## Searching among crystals that contain ruthenium for a target net spin moment per atom

The task is to find, among 9 crystals that contain ruthenium, a crystal with a net spin moment per atom of 0.637 μB, within 0.020 μB. Candidates are calculated one after another with PBE in SIESTA 5.4.2.

The density of states at the Fermi level of each candidate is known from earlier calculations and is listed in the following table.

```
candidate     structure  DOS at the Fermi level (states/eV per atom)
TiRuPb2O6          I4/m                                         0.27
Co2Ru      antifluorite                                         1.20
La2AlRuO6        P4/mmm                                         0.34
Ni2Ru      antifluorite                                         1.69
Ba2TiRuO6         Fm-3m                                         0.23
Ag2Ru      antifluorite                                         0.47
Sr2TiRuO6          I4/m                                         0.23
Ca2TiRuO6          I4/m                                         0.26
Sr2ZrRuO6          I4/m                                         0.28
```

Since earlier results for crystals that contain ruthenium show that a higher density of states at the Fermi level mostly comes with a larger net spin moment per atom, the candidates are chosen with this in mind. Starting with Sr2ZrRuO6, the net spin moment per atom is found to be 0.200 μB. The value is below the target, which points to a higher density of states at the Fermi level. Accordingly, Co2Ru (density of states at the Fermi level 1.20 states/eV per atom) is calculated and gives 0.804 μB. Since the value lies above the target, Ag2Ru follows, with its lower density of states at the Fermi level of 0.47 states/eV per atom. It yields 0.629 μB. Since this is within the tolerance, this crystal is the one that was looked for.